### Matching a target band gap within a set of crystals of space group Imm2 that contain nitrogen

Which of 13 crystals of space group Imm2 that contain nitrogen has a band gap of 3.2 eV, to within 0.1 eV? To answer this, candidates are calculated one after another with PBE in GPAW. Structural relaxation was carried out beforehand with a different method, PBEsol.

The candidates are listed below together with their mean atomic mass, which is known beforehand.

```
candidate    mean atomic mass (u)
CaSi6N8                     21.38
Ga3Fe3N4Cl4                 41.04
BaSi6N8                     27.86
YScAlN3                     33.81
Ge2N2O                      37.85
In3AsN2                     74.57
AlGa2P2N                    40.40
Zr3Ge3N8                    43.12
Ta2NbN3                     82.80
Si2GeSn3N8                  42.64
HfTiNbN3                    60.21
In3AsPN                     77.39
Hf3Sn3N8                    71.69
```

Earlier results for crystals of space group Imm2 that contain nitrogen show that those with a higher mean atomic mass mostly have a smaller band gap. This guides the choice of candidates.

The first candidate is Si2GeSn3N8, with a calculated band gap of 0.9 eV. Since the result is too low, the search moves to a lower mean atomic mass. The candidate BaSi6N8, whose mean atomic mass is 27.86 u, gives 3.3 eV. Accordingly, this is the crystal sought, and the search is concluded.